For Sc3TiN4 (Pm-3m), the strain along [111] under uniaxial stress giving a volume per atom of 11.105 Å³ within 0.008 Å³ is located with SevenNet-0 calculations in SevenNet 0.13.0. Computations were restricted to 0, +1, +2 and +3 %.

The calculation at 0 % comes first and gives 11.001 Å³. +2 % is chosen next because the value is too low and stretching a crystal usually gives it more volume. It gives 11.084 Å³. Right direction, but not far enough. The next run, at +3 %, gives 11.125 Å³. No setting meets the tolerance. The target 11.105 Å³ lies between the results for the neighbouring settings +2 % and +3 %, and neither is close enough. The closest is +3 %, with 11.125 Å³. Linear interpolation reaches the target at about +2.5 %.